Target: a strain normal to the plane of −0.538 % for BaNiPdAs2 (I-4m2), within 0.100 %. Calculations with MACE-MPA-0 in MACE search over biaxial strain in the (110) plane. Runs can be made at -1, -0.5, +0.5 and +1 % and at no other settings.

The first run, at −1 %, gives 1.122 %. The current value is too high. As a crystal that is stretched in a plane usually gets thinner across it, the search steps to +0.5 % and obtains −0.531 %. That is close enough to −0.538 %, within tolerance, so no further run is made.